Selecting from crystals of four elements by transverse speed of sound

We look among 11 crystals of four elements for one with a transverse speed of sound of 1.050 km/s, within 0.100 km/s. The transverse speed of sound is calculated for one candidate at a time, with MACE-MPA-0 in MACE 0.3.16.

The volume per atom of the candidates, from earlier calculations, is listed below.

```
candidate,structure,volume per atom (Å³)
TiTaNb2Re4,P2/m,16.00
AlAg2BS4,I-4,19.03
CsTlI2Br,P4/mmm,47.30
ScGaBi2O6,R3,13.48
Cr6Cu2CN,Fm-3m,10.91
InAuPd2Sn,P3m1,20.05
Fe2Co4SiPb,R-3m,12.71
AlCuHg2Se4,I-4,26.28
Mg2Mn3AlSe8,R-3m,23.07
BiSbTe2S,Cm,33.92
BaSr2Ti3O9,P-3m1,12.55
```

Among crystals of four elements, those with a larger volume per atom mostly have a lower transverse speed of sound, according to earlier results. The search uses this trend.

1. A first calculation, for TiTaNb2Re4, gives 2.766 km/s.
2. Since the value is too high, we try BiSbTe2S. Its volume per atom of 33.92 Å³ is larger. The result is 1.081 km/s.

The result is close enough to 1.050 km/s, so this is the crystal looked for.